The question is which biaxial strain in its plane gives AlI3 (single layer) a band gap of 2.92 eV, within 0.01 eV. Runs at several settings with r2SCAN+D3(BJ) in GPAW answer it. These calculations start from structures that had already been relaxed with r2SCAN. For reference, the available settings are 0, +1, +2 and +3 %, and no others.

The search starts at 0 %, with a result of 2.88 eV.

Since the first run already used the outermost setting and fell short, only one side of the range is left to try. With +1 %, the value comes out at 2.92 eV.

The result meets the target within the tolerance, which ends the search after two runs.